Here 13 crystals of space group P-6m2 are screened for a density of states near the Fermi level of 0.601 states/eV per atom, with a tolerance of 0.030 states/eV per atom, by calculating one candidate after the other with PBE in CP2K.

For each candidate, the mean nearest-neighbour distance is known from previous calculations and is shown below.

```json
[
  {"candidate": "AuPd2Sn", "mean nearest-neighbour distance (Å)": 2.767},
  {"candidate": "TaW2N3", "mean nearest-neighbour distance (Å)": 2.202},
  {"candidate": "Ti2Nb3N5", "mean nearest-neighbour distance (Å)": 2.195},
  {"candidate": "TiWN2", "mean nearest-neighbour distance (Å)": 2.141},
  {"candidate": "Zr4AlSn", "mean nearest-neighbour distance (Å)": 2.911},
  {"candidate": "Pt4GeSn", "mean nearest-neighbour distance (Å)": 2.680},
  {"candidate": "WMoC2", "mean nearest-neighbour distance (Å)": 2.201},
  {"candidate": "ZrHfN2", "mean nearest-neighbour distance (Å)": 2.278},
  {"candidate": "NbAlWC", "mean nearest-neighbour distance (Å)": 2.311},
  {"candidate": "ZrW4C5", "mean nearest-neighbour distance (Å)": 2.199},
  {"candidate": "IrRu5", "mean nearest-neighbour distance (Å)": 2.657},
  {"candidate": "CdSiN2", "mean nearest-neighbour distance (Å)": 2.151},
  {"candidate": "Ba6MgSc", "mean nearest-neighbour distance (Å)": 4.018}
]
```

Earlier results for crystals of space group P-6m2 show that those with a larger mean nearest-neighbour distance mostly have a higher density of states near the Fermi level, which helps guide the choice of the next candidate. First up is TiWN2, with a result of 0.197 states/eV per atom. As the result lies below the target, the search continues with IrRu5, where the mean nearest-neighbour distance is larger at 2.657 Å, and obtains 0.852 states/eV per atom. Following a linear estimate based on the last two results, a mean nearest-neighbour distance near 2.459 Å should hit the target. Among the candidates left, NbAlWC (2.311 Å) is nearest and gives 0.399 states/eV per atom. Unfortunately this one ends without a hit. Every result so far, read together with the rule that steered the search, points to a mean nearest-neighbour distance between 2.311 Å and 2.657 Å, and none of the candidates we haven't tried yet lies in that range. For the record, NbAlWC came closest to 0.601 states/eV per atom with 0.399 states/eV per atom.